At which biaxial strain in the (0001) plane does the maximum zone-centre phonon frequency without LO shift of LuGaO3 (P3m1) reach 714 cm⁻¹, within 2 cm⁻¹? Calculations with PBEsol in VASP answer the question. Calculations are available only at -3.6, -2.4, -1.2 and 0 %.

The search begins at 0 %, which gives 683 cm⁻¹. The search began at the end of the range of settings, where the result came out too low. This leaves settings on one side only. With -1.2 % the calculation gives 692 cm⁻¹.

On a straight line through the last two runs, the target falls at roughly -4.1 %. The next run is therefore at -3.6 %, which gives 715 cm⁻¹. The result is within the tolerance, and with that the search is complete after three runs.